Which of 10 selenium-doped crystals has a substitution energy of -0.56 eV, within 0.10 eV? The substitution energy is calculated with PET-OMat-S in UPET, one candidate at a time. The distance to the site's neighbours of each candidate is known from earlier calculations:

| candidate | crystal structure | defect | mean distance to neighbours (Å) |
|---|---|---|---|
| Al2SbAs | Cm | Se-doped, cell of 24 atoms | 2.65 |
| SrCuP | P6_3/mmc | Se-doped, cell of 24 atoms | 2.60 |
| ZnO | wurtzite | Se-doped, cell of 36 atoms | 2.29 |
| Mg2AsH | P4/mmm | Se-doped, cell of 32 atoms | 2.88 |
| ZnGaNO | Pca2_1 | Se-doped, cell of 32 atoms | 2.39 |
| GaIn4As5 | R3m | Se-doped, cell of 40 atoms | 2.74 |
| AlInSbAs | R3m | Se-doped, cell of 28 atoms | 2.75 |
| LaTaN2O | Fmmm | Se-doped, cell of 30 atoms | 2.44 |
| Zr3Hf3C2N2 | Pm | Se-doped, cell of 30 atoms | 2.54 |
| YBe2BrN2 | P-6m2 | Se-doped, cell of 24 atoms | 2.25 |

Earlier results for selenium-doped crystals show that those with a larger distance to the site's neighbours mostly have a lower substitution energy. This guides the choice of candidates. The first candidate is Se-doped SrCuP, with a substitution energy of -0.43 eV. Too high, so next comes a crystal with a larger distance to the site's neighbours: Se-doped GaIn4As5, at 2.74 Å. It gives -0.39 eV. The result for Se-doped GaIn4As5 moved away from the target, against the rule of thumb, so the distance to the site's neighbours is not all that matters. Since that is too high, Se-doped AlInSbAs, with a larger distance to the site's neighbours of 2.75 Å, is next. Result: -0.11 eV. Se-doped AlInSbAs breaks the rule of thumb: its result lies further from the target, so more than the distance to the site's neighbours plays a part. Since that is too high, Se-doped Mg2AsH, with a larger distance to the site's neighbours of 2.88 Å, is next. Result: -0.49 eV. This is the crystal that was looked for. Total: four runs.